The task is to find, among 14 crystals of space group Im-3m, one with a band gap of 4.9 eV to within 0.3 eV. Candidates are calculated one by one with HSE06@PBE in GPAW. All structures used here had first been relaxed with r2SCAN.

The candidates and their known mean atomic masses are listed here.

| candidate | mean atomic mass (u) |
|---|---|
| Cs4Cd3PbBr12 | 101.7 |
| Cs4GePb3Br12 | 109.2 |
| Cs4SnPb3Br12 | 111.5 |
| YAl3F12 | 24.9 |
| La3Al4BiO12 | 46.3 |
| Y3BiCl12 | 56.3 |
| Ca4LiB3N6 | 20.3 |
| Y3AlF12 | 32.6 |
| Cs4Sn3PbBr12 | 102.7 |
| LaAl4Bi3O12 | 53.3 |
| YBi3Cl12 | 71.3 |
| LiMg4B3N6 | 15.8 |
| Cs4CdPb3Br12 | 111.2 |
| Cs4CaPb3Br12 | 107.6 |

Among crystals of space group Im-3m, a higher mean atomic mass has mostly gone with a smaller band gap in earlier results, and the choice is guided by this.

Starting with Cs4Sn3PbBr12, one obtains 1.2 eV. The value lies below the target, so La3Al4BiO12, whose mean atomic mass of 46.3 u is lower, is calculated next, giving 5.7 eV. A straight line through the last two results puts the target at a mean atomic mass of about 56.3 u. Of the candidates left, Y3BiCl12 comes nearest (56.3 u), and it gives 4.9 eV. This crystal meets the target within the tolerance and is the one sought, found after three runs.